Finding the share of Ge replaced by As that gives Ge (Pm-3m) a target lattice parameter a

The goal is the share of Ge replaced by As that brings the lattice parameter a of Ge (Pm-3m) to 2.7307 Å, within 0.0005 Å. We calculate with PBE in CP2K 2026.2. For this question, the data set offers runs at 0, 50, 75 and 100 % and nowhere else.

Starting at 75 %, the calculation gives 2.7327 Å.

The result exceeds the target. To learn which way to move, we add a run at 50 % and get 2.7306 Å. This value falls within the tolerance of the target, so the search ends here after two runs.